At which biaxial strain in the (001) plane does the volume per atom of ZnCd3Te2Se2 (Pm) come to 29.598 Å³, within 0.030 Å³? We answer this with PBE+D4 runs in CP2K 2026.2. The setup allows runs at -2.25, -1.5, -0.75 and 0 % and at no other settings.

We start at 0 % and get 30.227 Å³.

So far the value is too high, and stretching a crystal usually gives it more volume. This points to −0.75 % as the next setting. It gives 30.022 Å³.

We fit a straight line to the last two runs, which hits the target near −2.30 %. The run at −2.25 %, closest to that, gives 29.582 Å³.

This is within the tolerance, so the search stops here.